# Thickness of a hydrogen-capped film with (001) faces required for a given ionisation energy of Ge (diamond)

Calculations with PBE in CP2K determine which thickness of a hydrogen-capped film with (001) faces brings the ionisation energy of Ge (diamond) to 5.0 eV, within 0.1 eV. Only the settings 4.3, 7.2, 10.1 and 13 Å are accessible to the calculations.

At 10.1 Å, the first calculation yields 4.7 eV. The value is too low. With a single run the direction is unknown, so a second run follows at 7.2 Å, giving 5.0 eV. The value is within the tolerance. The search ends.